A search among crystals that contain nitrogen for a chosen minimum direct gap

Using LDA in SIESTA 5.4.2, I calculated the minimum direct gap for one candidate at a time, to find which of 12 crystals that contain nitrogen reaches 2.02 eV within 0.09 eV. All structures had first been relaxed with PBE+D3(BJ), and the calculations were made on those.

The table below lists the mean atomic mass of each candidate, which was known beforehand:

```
candidate     structure  mean atomic mass (u)
Ga3AlN4            Imm2                    37
B4AsN3             Pmm2                    20
ScB5N6            P-62m                    15
ScAl2BN4           Amm2                    21
InAlN2            P-6m2                    42
Zr2TiSnN4Cl4       Fmm2                    46
AlB5N6              R32                    14
GaAlN2            P-6m2                    31
AlGaB2N4          P-6m2                    22
AlB7N8               Cm                    13
Ti2BrN2Cl          Pmm2                    40
Al2InBN4           Amm2                    29
```

Earlier results for crystals that contain nitrogen show that those with a higher mean atomic mass mostly have a smaller minimum direct gap. I used this to guide the choice of candidates.

The first calculation, for AlB5N6, gave 3.65 eV.

Since this exceeds the target, I turned to a crystal with a higher mean atomic mass, namely GaAlN2 (31 u), and obtained 2.07 eV.

This is the crystal I was looking for, so the search ends here.